For SiS2 (I-42d) we search for the share of S replaced by Se that gives a lattice parameter a of 5.734 Å within 0.020 Å. Each run is a PBEsol calculation in GPAW. Runs are possible only at 0, 25, 75 and 100 %.

Our first setting is 100 %. It gives 5.792 Å. The first run sat at one end of the available range and came out too high, so only settings on one side remain. The next run uses 25 % and gives 5.577 Å. The linear estimate from the two latest results is about 80 %. At 75 %, the nearest available setting, the result is 5.727 Å. The result lies within the tolerance, and we stop the search at this point.